To find a crystal among 15 films that contain scandium with an ionisation energy of 3.8 eV (within 0.1 eV), candidates were calculated one after another at the LDA level using VASP 6.6.1.

The band gap of each candidate is known from earlier calculations and is listed in the following table.

```
candidate            crystal structure                    film  band gap (eV)
LuScAlN3(010)                     Imm2                   4.5 Å           0.88
LuScAl2N4(110)                       –  8 Å, Lu at the surface           0.68
ScInCu2O4(010)                    C2/m                   4.8 Å           0.74
Y2ScInN4(11-20)                   R-3m                   6.7 Å           1.04
ScTaO4(001)                       P2/c                  10.1 Å           3.23
La2YScO6(010)                       Cm                   5.6 Å           2.59
YSc5N6(100)                       C2/m                   9.6 Å           0.22
YScAlN3(11-20)                    P3m1                   7.9 Å           0.62
ScAlCu2O4(11-20)                 P-3m1                   4.5 Å           1.45
ScInCdO4(11-20)                    R3m                   3.4 Å           2.04
Sc3AlInN5(110)                    I4mm                   8.8 Å           0.92
CsSc3Au2Te6(110)                  C2/m                   4.0 Å           0.76
Sc2Si2O7(110)                     C2/m                  10.1 Å           4.26
YSc2AlN4(11-20)                    R3m                   4.7 Å           1.14
Sc2Ga5In3N10(11-20)                  –  8 Å, Sc at the surface           1.47
```

In earlier results for films that contain scandium, crystals with a larger band gap mostly had a higher ionisation energy as well, which guides the selection here.

1. The search starts with LuScAlN3(010), which yields an ionisation energy of 3.6 eV.
2. The value lies below the target, and the next candidate, Y2ScInN4(11-20), has a larger band gap of 1.04 eV. It yields 3.8 eV.

The search therefore ends with this crystal, which is the one that was sought.